This entry searches for the pressure at which the lattice parameter c of MgCN2 (R-3m) is 13.95 Å, allowing 0.01 Å. r2SCAN calculations in VASP supply the values. Runs are possible only at the following settings: 0, 4, 8, 12 and 16 GPa.

Starting at 12 GPa, the calculation gives 13.98 Å.

The value so far is too high. Since pressure usually shortens the lattice parameters, the next run moves to 16 GPa, which gives 13.95 Å.

With this result inside the tolerance, the search is complete after two runs.